# Adjustment of pressure toward a set lattice parameter b for AlAg (Cmmm)

The aim was to find the pressure at which the lattice parameter b of AlAg (Cmmm) reached 4.988 Å, within 0.010 Å. Calculations with PBE in Quantum ESPRESSO were used. Runs were possible only at 0, 2.5, 5 and 10 GPa.

A first calculation at 0 GPa returned 5.111 Å.

It is known that pressure usually shortens the lattice parameters. Because the current value was too high, 5 GPa was chosen next. It gave 4.994 Å. This was within the tolerance, and the search for 4.988 Å ended after two runs.